We look for the biaxial strain in the (100) plane that brings the in-plane stress of CoIr2Ru3 (C2/m) to 3.6 GPa, within 0.7 GPa, using PBEsol calculations in VASP 6.6.1. Each candidate setting must come from this list: -1, -0.5, +0.5 and +1 %.

At -1 %, the calculation returns -7.3 GPa. The current value is too low. It is known that more stretching needs more tensile stress, so the search shifts to -0.5 % and finds -3.6 GPa. Fitting a straight line to the last two runs, we expect the target at about +0.47 %. The run at +0.5 %, the nearest setting, returns 3.5 GPa. This result lies close enough to the target of 3.6 GPa, and the search ends after three runs.